Among 9 crystals that contain oxygen, one with an effective electron mass of 0.324 mₑ within 0.030 mₑ is searched for. Each candidate is calculated in turn with LDA using Quantum ESPRESSO. Relaxation of the crystal structures had been carried out with rev-vdW-DF2 in advance.

Earlier calculations give the following values of band gap for the candidates.

```
candidate         band gap (eV)
ScSbO3 (P4mm)             0.607
GeSnO2 (Pmc2_1)           0.672
AlBCO (P3m1)              1.171
GePbO2 (P4/nmm)           1.201
Pb3SeO6 (P2_1/m)          2.003
Pb3TeO6 (P2_1/m)          1.326
VPb3PO8 (R3m)             3.025
MgGeO2 (P4mm)             1.446
CdSn3O4 (Cm)              0.822
```

The choice is guided by a trend seen in earlier results for crystals that contain oxygen: the band gap and the effective electron mass mostly rise together. Pb3SeO6 is calculated first, giving 1.112 mₑ. The result is too high. ScSbO3, whose band gap is smaller at 0.607 eV, follows and gives 0.308 mₑ. The crystal sought is thus identified after two runs.